Which of 15 crystals of 5 elements has a mean nearest-neighbour distance of 2.0092 Å, within 0.0300 Å? We calculate the mean nearest-neighbour distance candidate by candidate with PET-OMat-S in UPET 0.3.1.

We start from the mean atomic mass, which is known for all candidates:

| candidate | mean atomic mass (u) |
|---|---|
| Mg4Hg2Te4SeS (C2) | 93.3 |
| Sc2Al2GaInN6 (Cm) | 34.4 |
| AlGaInSbAs2 (Pmm2) | 80.5 |
| Sc6Al3Ga2InN12 (P-1) | 32.2 |
| BaYCuRuO5 (P4mm) | 52.3 |
| Cu4SeC4S3N4 (R3m) | 33.3 |
| ZnGa2In2CuO8 (Pm) | 44.7 |
| Al4In4Bi4AsP3 (Imm2) | 98.2 |
| Al3BSbAs2P (Amm2) | 49.3 |
| Cd2HgTeSeS (C2) | 110.7 |
| Al2GaBSb2As2 (Cm) | 66.0 |
| NiPd2PtSiGe3 (Pm) | 89.1 |
| Al2Ga2SbAs2P (P2) | 62.0 |
| ZrHfTiMoO8 (P2) | 45.1 |
| ZnCd3HgTe4Se (C222) | 119.3 |

Earlier results for crystals of 5 elements show that those with a higher mean atomic mass mostly have a larger mean nearest-neighbour distance. This guides the choice of the next candidate.

1. The search opens with Mg4Hg2Te4SeS. Its mean nearest-neighbour distance is 2.6906 Å.
2. To lower the result, we pick Sc2Al2GaInN6, whose mean atomic mass is lower at 34.4 u. The calculation gives 1.9754 Å.
3. To raise the result, we pick ZnGa2In2CuO8, whose mean atomic mass is higher at 44.7 u. The calculation gives 1.9970 Å.

With its value inside the tolerance around the target of 2.0092 Å, this crystal completes the search after three runs.